Finding the pressure that gives HfN (rock salt) a chosen density

The aim is to find the pressure at which the density of HfN (rock salt) reaches 14.211 g/cm³, within 0.020 g/cm³. Calculations with PBEsol in VASP 6.6.1 answer this. The calculations are available only at the following settings: 0, 2, 4, 6 and 8 GPa.

The first run, at 0 GPa, gives 14.122 g/cm³. The value obtained so far was too low. It is known that pressure raises the density. The next run therefore used 4 GPa, on the side this points to. It gave 14.311 g/cm³. The last two runs suggest, by a linear estimate, a setting of about 1.9 GPa. The closest available one is 2 GPa. It gives 14.217 g/cm³. The result meets the target of 14.211 g/cm³ within the tolerance. No further run is needed, and the search ends after three runs.